Adjusting biaxial strain in the (001) plane to reach a given mean nearest-neighbour distance in LiBO2 (I-42d)

Goal: a mean nearest-neighbour distance of 1.6111 Å for LiBO2 (I-42d), within 0.0007 Å, set by biaxial strain in the (001) plane. All runs are PBEsol calculations in VASP. The available settings are limited to -0.75, 0, +0.75 and +1.5 %. No other values can be run.

Starting at 0 % gives 1.6025 Å.

The current value is too low, and stretching a crystal usually moves its atoms apart. The search therefore moves to +1.5 %. The result there is 1.6114 Å.

This is close enough to 1.6111 Å. The search is complete.

Between the runs, interpolation gives about +1.449 % for exactly 1.6111 Å.